Target: a band gap of 1.577 eV, within 0.100 eV. Candidates: 11 crystals that contain selenium. I calculate them one by one with HSEsol, in VASP. The structures were relaxed beforehand with PBEsol.

Each candidate with its known mean atomic mass:

<table>
<tr><th>candidate</th><th>mean atomic mass (u)</th></tr>
<tr><td>BaSn2PbSe6 (P4/mmm)</td><td>106</td></tr>
<tr><td>LiZnPTe2Se2 (C2)</td><td>74</td></tr>
<tr><td>SnPbTeSe (R3m)</td><td>133</td></tr>
<tr><td>Mg2HgTe2Se (P3m1)</td><td>97</td></tr>
<tr><td>Cd4TeSe2S (Pm)</td><td>96</td></tr>
<tr><td>MgZnSeS (P3m1)</td><td>50</td></tr>
<tr><td>Cr2GaCuSe6 (R3)</td><td>71</td></tr>
<tr><td>MgSe (zinc blende)</td><td>52</td></tr>
<tr><td>Be4SeS3 (P-43m)</td><td>26</td></tr>
<tr><td>Mg6Se5S (P3m1)</td><td>48</td></tr>
<tr><td>Ge4SnTe4Se (R3m)</td><td>100</td></tr>
</table>

My choice follows earlier results for crystals that contain selenium, in which the band gap is mostly smaller where the mean atomic mass is higher.

I begin with Ge4SnTe4Se and get a band gap of 0.670 eV.

Below target. The next choice is LiZnPTe2Se2, with a lower mean atomic mass of 74 u, giving 1.624 eV.

This is the crystal I was looking for.